At which biaxial strain in the (001) plane does the minimum direct gap of CaCO3 (Pnma) come to 5.37 eV, within 0.01 eV? This is determined with r2SCAN+D3(BJ) in VASP 6.6.1. Relaxation of the structures had been carried out beforehand with r2SCAN. Calculations are available for -1.6, -0.8, 0, +0.8 and +1.6 % only.

The search is started at +1.6 %, which gives 5.51 eV. A value that is too high was obtained in the first run, which used the extreme setting. Only one side is therefore left, and +0.8 % is run next, giving 5.48 eV. The target is estimated at about −2.13 % by a straight line through the last two points. A run at −1.6 %, the nearest available setting, gives 5.37 eV. This is within the tolerance, and the search is ended.